The question addressed here is what biaxial strain in the (001) plane gives AlCo3 (Cu3Au type) a quasiparticle mass enhancement of 2.056, allowing a deviation of 0.005. It is answered by calculations with PBEsol+DMFT in w2dynamics. The crystal structures used here had previously been relaxed with PBEsol. The DMFT results are for the paramagnetic state at 600 K. Runs can be carried out at -1.5, 0, +1.5 and +3 % and at no other settings.

The first run, at 0 %, gives 1.991.

As the value falls short of the target and the direction is not yet known, the next run is placed at +1.5 %. It gives 1.998.

The previous step approached the target without reaching it. A run further along, at +3 %, gives 2.059.

The tolerance is satisfied with this run, which concludes the search after three runs.